At which biaxial strain in the (11-20) plane does the strain normal to the plane of Sr6Li2SbAsO12 (R-3) come to -0.5 %, within 0.1 %? We find out with PBEsol in the unnamed plane-wave code. Our data set gives results at -1.6, -0.8, +0.8 and +1.6 % only.

The first run, at -0.8 %, gives 0.5 %.
Physics points the way here: a crystal that is stretched in a plane usually gets thinner across it. With the value too high, we pick +1.6 %. The result is -1.0 %.
The linear estimate from the last two runs is about +0.80 %. The nearest setting we can use is +0.8 %. The result is -0.5 %.
This meets the target of -0.5 %. The search ends.

The table below gives the runs in the sequence they were made.

```
strain (%)  normal strain (%)
-0.8                      0.5
1.6                      -1.0
0.8                      -0.5
```